The aim is to find which of 11 crystals that contain scandium has a maximum zone-centre phonon frequency without LO shift of 1365.60 cm⁻¹ within 30.00 cm⁻¹. Calculations with MACE-MPA-0 in MACE 0.3.16 treat the candidates one after the other.

We list the volume per atom of all candidates, taken from earlier calculations, in the table below.

```
candidate   structure  volume per atom (Å³)
Sc2GaInSe6         R3                24.410
ScGaIn2Te6      P-6m2                33.606
ScCrH2           Pmmm                10.467
Sc2AlIn2N5       C2/m                11.550
ScTaO4           Pbcn                11.809
YSc2InN4        I-4m2                12.706
Sc2Ti2S7         C2/m                24.045
ScTaAl2O7        Cmmm                11.017
KScHf2O6       P4/mmm                13.490
LaYSc2O6        P-3m1                14.538
Sc2GaInN4      I4/mmm                11.510
```

The choice of candidates follows a trend seen in earlier results for crystals that contain scandium. In these, a larger volume per atom usually comes with a lower maximum zone-centre phonon frequency without LO shift.

For ScGaIn2Te6, the first candidate, the calculation gives 275.09 cm⁻¹. The value falls short of the target. We therefore choose ScTaAl2O7, whose volume per atom is smaller at 11.017 Å³, and obtain 933.56 cm⁻¹. The result lies below the target, which points to ScCrH2 with its smaller volume per atom of 10.467 Å³. It yields 1355.54 cm⁻¹. The value matches the target of 1365.60 cm⁻¹ within the tolerance, so this crystal ends the search after three runs.